Selecting from crystals that contain hafnium by mean nearest-neighbour distance

The search covers 9 crystals that contain hafnium. For each candidate, GPAW 26.7.0 calculates the mean nearest-neighbour distance with PBE+D3(BJ). The target is 2.546 Å, with a tolerance of 0.007 Å.

The following table lists the mean atomic mass of the candidates, which is already known.

```
candidate     structure  mean atomic mass (u)
ZrHf3Se5S3         P3m1                 93.14
HfTiI8               P2                124.16
HfWSe2S2          P-6m2                 97.40
ZrHf2Se2S4         C2/m                 81.60
Zr2Hf3Te4Se6       P3m1                113.48
Hf3TiTe4Se4        P3m1                117.47
ZrHfSe4          P2_1/m                 97.60
ZrHf2Te2Se4        C2/m                113.25
Zr2Hf3S10         P-3m1                 69.23
```

Earlier results for crystals that contain hafnium show that those with a higher mean atomic mass mostly have a larger mean nearest-neighbour distance. This guides the choice of candidates.

Hf3TiTe4Se4 is calculated first. It gives 2.722 Å.

The target is lower than this result. The next choice is ZrHf2Se2S4, whose mean atomic mass is lower, at 81.60 u. It gives 2.567 Å.

The result lies above the target. The search moves to a lower mean atomic mass. The next candidate is Zr2Hf3S10, with 69.23 u. It yields 2.547 Å.

Its result matches the target of 2.546 Å within the tolerance. This crystal is the one sought.